**Finding the share of Sc replaced by Y that gives Sc2InN3 (Pmmm) the Debye temperature I want**

The question is at which share of Sc replaced by Y the Debye temperature of Sc2InN3 (Pmmm) reaches 557 K, within 4 K, and PBEsol calculations in VASP 6.6.1 are used to find it. Only 25, 50, 75 and 100 % are available as settings for the runs.

At 25 %, the first result is 636 K. The first run used the setting at the very end of the range, and its result was too high, so the search continued with the settings on the only side left, beginning with 50 %. It gave 601 K. Following a linear estimate based on the last two runs, the target lies near 81 %. The nearest available choice, 75 %, gives 587 K. Since the value moved the right way but fell short, 100 % comes next and gives 554 K. That meets the target within the tolerance, so we can stop here.